Problem: find the biaxial strain in the (0001) plane for which the minimum direct gap of BP (wurtzite) is 2.622 eV, within 0.004 eV. Method: calculations with GFN1-xTB, carried out in tblite. Calculations can only be carried out at the following settings: -1, 0, +1 and +2 %.

Starting at +1 %, we obtain 2.594 eV. The first result falls short of the target. A second point is needed to see the direction, so we calculate at -1 % and get 2.648 eV.

A linear estimate based on the last two runs gives about 0.0 %. Running at the nearest setting, 0 %, yields 2.622 eV. This meets the target of 2.622 eV within the tolerance, and the search ends.

Here are all the runs in the sequence in which they were done.

| strain (%) | minimum direct gap (eV) |
|---|---|
| 1 | 2.594 |
| -1 | 2.648 |
| 0 | 2.622 |